## Finding the thickness of a film with (0001) faces that gives MgO (P6_3/mmc) a chosen minimum direct gap

The aim is to find the thickness of a film with (0001) faces at which MgO (P6_3/mmc) has a minimum direct gap of 4.90 eV, within 0.01 eV. Each run is an HSE06 calculation in VASP 6.6.1. The structures were relaxed with a different method, PBE, before these calculations. Runs can only be done at 6.3, 8.5, 10.6 and 12.7 Å.

The first setting is 10.6 Å, and it gives 4.86 eV. Too low so far. To learn the direction, a second run is made at 8.5 Å, giving 4.90 eV. This meets the target. At 8.5 Å the value is 4.90 eV, close enough to 4.90 eV. It took two runs.